We look for a crystal with an electron affinity of 6.46 eV, within 0.20 eV, among 10 films with (001) faces that contain oxygen. Each candidate is calculated separately with LAK, using VASP 6.6.1. The geometries of the crystals come from an earlier relaxation with PBEsol. Previous calculations supply the band gap of all candidates, as shown in the table below.

```
candidate,crystal structure,film,band gap (eV)
BiAsO4(001),I4_1/a,8.7 Å,3.4
GeO2(001),I4_1/amd,11.4 Å,0.5
TiO2(001),–,"12 Å, O at the surface",1.9
Ti5Se2O8(001),–,"12 Å, Se at the surface",0.8
KSbO2(001),C2/c,4.6 Å,2.7
ZrO2(001),P2_1/c,10.4 Å,4.0
CdSnO3(001),C2/m,21.1 Å,1.4
Ge3Sn3Se4O8(001),–,"8 Å, Se at the surface",0.5
SiGeO4(001),P2_1/c,9.4 Å,3.5
ZrHfO4(001),P2_1,10.5 Å,2.5
```

Earlier results for films with (001) faces that contain oxygen show that those with a larger band gap mostly have a smaller electron affinity. This trend guides the choice of the next candidate. The first calculation, for CdSnO3(001), yields an electron affinity of 5.82 eV. The result lies below the target, so the next choice is Ti5Se2O8(001), with a smaller band gap of 0.8 eV. This gives 5.64 eV. Against the rule of thumb, Ti5Se2O8(001) gave a value further from the target. The band gap alone does not decide the outcome, and the search goes on. As the result falls short of the target, we turn to a crystal with a smaller band gap, namely GeO2(001) (0.5 eV), which yields 6.37 eV. The result falls within the tolerance, so this crystal is the one sought, found after three runs.